**Finding the biaxial strain in the (001) plane that gives Mg2ZnO3 (I4/mmm) a chosen volume per atom**

The question is at which biaxial strain in the (001) plane the volume per atom of Mg2ZnO3 (I4/mmm) reaches 9.700 Å³. A tolerance of 0.020 Å³ is allowed. Calculations with PBEsol in VASP 6.6.1 answer it. Only the following settings can be computed: 0, +0.75, +1.5 and +2.25 %.

First run: at 0 %, the value is 9.483 Å³. The value so far is too low. We know that stretching a crystal usually gives it more volume. The next setting is therefore +0.75 %. It gives 9.570 Å³. The step helped, but not enough. We continue to +2.25 %. This gives 9.750 Å³. A linear estimate puts the target at about +1.83 %. The closest setting we can use is +1.5 %. This yields 9.659 Å³. Setting +1.5 % and setting +2.25 % sit next to each other. Their results enclose 9.700 Å³. Neither is within the tolerance. We report +1.5 %, which gives 9.659 Å³. The target would be reached at about +1.84 % by linear interpolation.